# Finding the biaxial strain in the (0001) plane at which Bi3SbTe6 (R3m) reaches a target mean nearest-neighbour distance

Which biaxial strain in the (0001) plane gives Bi3SbTe6 (R3m) a mean nearest-neighbour distance of 3.0656 Å, allowing 0.0007 Å? The answer comes from calculations with r2SCAN+D3(BJ), run in VASP 6.6.1. Runs can only be done at -1.5, -1, -0.5 and 0 %. Nothing in between is available.

The search begins at 0 %, with a result of 3.0796 Å. The value so far is too high. Since stretching a crystal usually moves its atoms apart, the next run moves to -0.5 %, which gives 3.0749 Å. A straight line through the last two runs reaches the target at about -1.49 %. The nearest available setting is -1.5 %, which gives 3.0655 Å. This lies within the tolerance, and the search ends.